For MgMoN2 (P6_3/mmc), the aim is a minimum direct gap of 1.758 eV, within 0.010 eV, by adjusting the biaxial strain in the (0001) plane. Each run is calculated with PBEsol in GPAW. Calculations are available only at -1.5, 0, +1.5 and +3 %.

The first run, at 0 %, gives 1.642 eV. The value falls short of the target, and the way to go is not yet known. A run at −1.5 % gives 1.761 eV. This is close enough to the target, and two runs suffice. An interpolation between the runs places exactly 1.758 eV at about −1.46 %.